A search is made among 12 crystals that contain phosphorus for a minimum direct gap of 2.55 eV, within 0.10 eV. One candidate at a time is calculated, with HSE06+D3(BJ) in VASP. A separate r2SCAN+D3(BJ) relaxation preceded these calculations.

Each candidate's mean atomic mass is known from the start. The values are as follows.

```
candidate        mean atomic mass (u)
SbP5 (Cm)                        46.1
AsP5 (Cm)                        38.3
PBr5 (P4/nmm)                    71.7
PCl5 (P4/nmm)                    34.7
SiP (R3m)                        29.5
BaP2H4O4 (Ccce)                  24.3
SiP (R-3m)                       29.5
P2S3 (P2_1/c)                    31.6
P8Se11S (P1)                     57.4
P8Se11O (P1)                     56.6
PTeI (P3m1)                      95.2
P8TeSe11 (P1)                    62.2
```

Among crystals that contain phosphorus, a higher mean atomic mass has mostly gone with a smaller minimum direct gap in earlier results. The choice is guided by this.

The first candidate is P2S3, with a minimum direct gap of 3.22 eV. Too high. Next comes AsP5, whose mean atomic mass is higher (38.3 u). Result: 0.74 eV. A straight line through the last two points meets the target at a mean atomic mass of about 33.4 u. PCl5 is taken as nearest, at 34.7 u, and gives 2.56 eV. This crystal meets the target. The search was completed in three runs.